For MgZn2CdO4 (R3m), the biaxial strain in the (0001) plane giving an in-plane stress of 2.880 GPa (within 0.300 GPa) is determined by SevenNet-0 calculations in SevenNet. Calculations are available only at -1.5, -0.75, +0.75 and +1.5 %.

The run at -1.5 % comes first and gives -2.869 GPa. Because more stretching needs more tensile stress, a value that is too low points to the next setting, -0.75 %. It gives -1.415 GPa.

A linear estimate from the last two runs gives about +1.47 %. The closest setting available is +1.5 %, which yields 2.706 GPa. With the target of 2.880 GPa met within tolerance, no further run is needed. The search took three runs.